Finding the biaxial strain in the (0001) plane that gives NaNbO3 (R-3) a chosen strain normal to the plane

Using CP2K with PBEsol, we search for the biaxial strain in the (0001) plane at which the strain normal to the plane of NaNbO3 (R-3) equals 1.33 % within 0.10 %. The set of available settings is limited to -2, -1, +1 and +2 %.

The first run, at −1 %, gives 0.73 %. At this stage the value is too low. We know that a crystal that is stretched in a plane usually gets thinner across it, so we move to −2 % and obtain 1.37 %. This result is close enough to the target, so no further runs are needed.